Our aim was to locate the pressure at which Cs2InAuCl6 (Pmn2_1) has a volume per atom of 24.4 Å³, allowing a deviation of 0.5 Å³, and we did this through a series of PET-OMat-S calculations in UPET 0.3.1. Only the settings 0, 2, 4 and 8 GPa were available for runs, and no values between them have been computed.

The search opened with a run at 0 GPa, which gave 33.6 Å³. The value obtained so far was too high, and since pressure lowers the volume per atom, the search moved to 4 GPa, which gave 27.1 Å³.

Because the last step was too short, we took the next one further in the same direction, to 8 GPa, and obtained 24.6 Å³. That is close enough to the target of 24.4 Å³, and no further runs were needed.